Which strain along [001] under uniaxial stress gives Mg2GeSnN4 (Pc) a transverse strain of 0.3 %, within 0.1 %? To find out, we calculate the transverse strain with PBEsol in VASP at several settings. Only the settings -2, -1, +1 and +2 % are open to calculation, and no values in between can be tried.

We begin at -2 % and obtain 0.6 %.

So far the value is too high. Physics gives a clear hint here: a crystal that is stretched in one direction usually shrinks across it. Following that hint, we move to -1 % and obtain 0.3 %.

That is close enough to the target of 0.3 %, so we stop.